## Finding the biaxial strain in the (001) plane that gives ZnCdO2 (Cm) a chosen volume per atom

The task here is to find the biaxial strain in the (001) plane at which the volume per atom of ZnCdO2 (Cm) comes to 14.40 Å³, within 0.02 Å³. We answer it by calculation with CHGNet 0.3.0 in the chgnet package. Only a discrete set of settings can be examined here, namely -1.5, -0.75, 0, +0.75 and +1.5 %.

The search starts at 0 %, where the calculation gives 14.60 Å³. It helps here to recall that stretching a crystal usually gives it more volume. The value obtained so far is too high, so the next run uses -0.75 %, on the side this indicates, and yields 14.50 Å³.

A straight line through the last two points meets the target at about -1.50 %. The nearest available setting, -1.5 %, yields 14.41 Å³. That is within the tolerance. The answer is -1.5 %, with a value of 14.41 Å³, found after three runs.

All runs discussed so far are collected in the following table, in the order in which they were carried out.

\begin{tabular}{lr}
\hline
strain (\%) & volume per atom (Å³) \\
\hline
0 & 14.60 \\
-0.75 & 14.50 \\
-1.5 & 14.41 \\
\hline
\end{tabular}